Determination of the pressure that sets the volume per atom of TaAlCu (Amm2)

To find the pressure giving TaAlCu (Amm2) a volume per atom of 14.04 Å³ (tolerance 0.02 Å³), a series of PBEsol calculations was run in the unnamed plane-wave code. Permitted settings for the runs: 0, 2, 4 and 6 GPa.

The search starts at 4 GPa, with a result of 13.90 Å³.

Pressure lowers the volume per atom, and the value so far is too low. The next run accordingly uses 2 GPa and yields 14.04 Å³. This meets the target of 14.04 Å³ within the tolerance, and the search stops here.